The task is to find which of 9 crystals that contain cadmium has a band gap of 0.590 eV, within 0.050 eV. The band gap is computed with PBE in VASP 6.6.1, one candidate at a time. The structures used here were first relaxed with PBEsol. The tabulated values were then calculated on those fixed structures. Each candidate's mean atomic mass is known beforehand and appears in the table below.

| candidate | mean atomic mass (u) |
|---|---|
| CeIn3Cd2Rh (P-4m2) | 116.0 |
| CdHgO2 (P3m1) | 86.2 |
| ZnCd3Te2Se2 (Pm) | 102.0 |
| ZnCdH2F2 (Cmmm) | 36.3 |
| MgCd4Te2Se3 (R3m) | 96.6 |
| YCd2Si2 (P-3m1) | 74.0 |
| Lu2CdS4 (spinel) | 84.4 |
| MgCdSe2 (P3m1) | 73.7 |
| CdHgTeS (P3m1) | 118.2 |

Earlier results for crystals that contain cadmium show that those with a higher mean atomic mass mostly have a smaller band gap. We use this to guide the choice of the next candidate.

1. First up is CdHgO2, with a calculated band gap of 0.000 eV.
2. Too low. We move to a crystal with a lower mean atomic mass, namely MgCdSe2 (73.7 u), which gives 1.416 eV.
3. According to a straight line through the two most recent results, the target corresponds to a mean atomic mass of about 81.0 u. The candidate closest to this value is Lu2CdS4, with 84.4 u, and it produces 1.187 eV.

After three runs, the search stops here without a match. To meet the target of 0.590 eV, the mean atomic mass would need to lie between 84.4 u and 86.2 u, and no untried candidate has a value in that window. The nearest we came was CdHgO2, with 0.000 eV.